Calculations with PBE in VASP, one candidate at a time, should find which of 13 crystals of four elements has a minimum direct gap of 3.7 eV within 0.1 eV. The following table collects the mean nearest-neighbour distance of the candidates, as earlier calculations give it.

```
candidate          mean nearest-neighbour distance (Å)
CsScHf2O6 (Amm2)                                  2.11
ScCuSeO (Pmm2)                                    2.15
LiAlSi2N4 (I-4)                                   1.81
HfTi2Sn3O9 (P4mm)                                 2.01
Li2LuInO4 (I-4m2)                                 2.19
AlAsPN (R3m)                                      2.09
Na2ZnSi2O6 (Fdd2)                                 1.78
ZnCd4HgS6 (Cm)                                    2.50
AlGa3InN5 (R3m)                                   1.96
CaZr2PbO6 (Pmm2)                                  2.12
LaAl2BiO6 (R3)                                    2.02
Cs4PdPtF12 (R-3m)                                 2.25
ZrSiN2O (Cc)                                      1.74
```

Earlier results for crystals of four elements show that those with a larger mean nearest-neighbour distance mostly have a smaller minimum direct gap, and this guides the choice of the next candidate.

The first candidate, AlGa3InN5, gives 0.8 eV. The result lies below the target. We therefore turn to Na2ZnSi2O6, whose mean nearest-neighbour distance of 1.78 Å is smaller, and obtain 3.9 eV. The last two points, on a straight line, place the target near a mean nearest-neighbour distance of 1.79 Å. We choose LiAlSi2N4, whose mean nearest-neighbour distance of 1.81 Å comes closest, and obtain 3.6 eV. This crystal is therefore the one the search looks for.